# Target density for Co3Ni2Si10 (Immm) and the biaxial strain in the (001) plane that yields it

Target: a density of 5.241 g/cm³ for Co3Ni2Si10 (Immm), within 0.020 g/cm³. The biaxial strain in the (001) plane is varied. Runs use PBEsol in VASP 6.6.1. Runs are available only at -3, -1.5, 0, +1.5 and +3 %.

At -1.5 %, the first run gives 5.146 g/cm³. Current value: too low. It is known that stretching a crystal usually lowers its density. That points to -3 %, which gives 5.246 g/cm³.

This is within the tolerance. The search ends. For exactly 5.241 g/cm³, interpolation between runs gives about -2.92 %.